The question here is the pressure at which Mg2ZnO3 (Pmmm) attains a mean nearest-neighbour distance of 2.1082 Å, within 0.0010 Å, and it is answered by calculations with MACE-MPA-0 in MACE. Runs could be performed at 0, 1.5, 3, 4.5 and 6 GPa and at no other settings.

To begin with, a run at 1.5 GPa gives 2.1270 Å. The value so far was too high. Since pressure usually brings the atoms closer together, the next run moved to 3 GPa, which gave 2.1206 Å. Drawing a straight line through the last two results puts the target near 5.9 GPa, so the next run is at 6 GPa, the closest setting available. It gives 2.1084 Å. Since this is within the tolerance of the target value, the search was complete after three runs.